### Screening films with (111) faces for a given surface energy

Among 13 films with (111) faces, one with a surface energy of 0.578 J/m² within 0.070 J/m² is sought. Each candidate is calculated separately using PET-OMat-S in UPET. For each candidate, the mean nearest-neighbour distance is already known from earlier calculations and is shown in the table.

```json
[
  {"candidate": "Au(111)", "crystal structure": "fcc", "film": "12.0 Å", "mean nearest-neighbour distance (Å)": 2.9297},
  {"candidate": "Ti2Ni(111)", "crystal structure": "antifluorite", "film": "10.0 Å", "mean nearest-neighbour distance (Å)": 2.5019},
  {"candidate": "Ga2Au(111)", "crystal structure": "antifluorite", "film": "14.3 Å", "mean nearest-neighbour distance (Å)": 2.6665},
  {"candidate": "CdPt3(111)", "crystal structure": "Cu3Au type", "film": "11.5 Å", "mean nearest-neighbour distance (Å)": 2.8185},
  {"candidate": "Cu(111)", "crystal structure": "fcc", "film": "22.7 Å", "mean nearest-neighbour distance (Å)": 2.5516},
  {"candidate": "CoPt3(111)", "crystal structure": "Cu3Au type", "film": "4.4 Å", "mean nearest-neighbour distance (Å)": 2.6169},
  {"candidate": "Co(111)", "crystal structure": "fcc", "film": "14.2 Å", "mean nearest-neighbour distance (Å)": 2.4590},
  {"candidate": "AuPd3(111)", "crystal structure": "Cu3Au type", "film": "9.1 Å", "mean nearest-neighbour distance (Å)": 2.8147},
  {"candidate": "Ba(111)", "crystal structure": "fcc", "film": "14.3 Å", "mean nearest-neighbour distance (Å)": 4.4489},
  {"candidate": "Ba2Si(111)", "crystal structure": "antifluorite", "film": "18.5 Å", "mean nearest-neighbour distance (Å)": 3.4887},
  {"candidate": "Ir2P(111)", "crystal structure": "antifluorite", "film": "9.7 Å", "mean nearest-neighbour distance (Å)": 2.3955},
  {"candidate": "SrF2(111)", "crystal structure": "fluorite", "film": "13.5 Å", "mean nearest-neighbour distance (Å)": 2.5225},
  {"candidate": "FeNi3(111)", "crystal structure": "Cu3Au type", "film": "8.2 Å", "mean nearest-neighbour distance (Å)": 2.4548}
]
```

The choice was guided by earlier results for films with (111) faces, in which a larger mean nearest-neighbour distance mostly comes with a lower surface energy.

The first candidate is Ir2P(111), with a surface energy of 1.918 J/m². Too high a value calls for a larger mean nearest-neighbour distance. The next candidate, Ba2Si(111) with 3.4887 Å, gives 0.265 J/m². Too low a value calls for a smaller mean nearest-neighbour distance. The next candidate, Au(111) with 2.9297 Å, gives 0.627 J/m². With this result the search is complete: this crystal is the one required.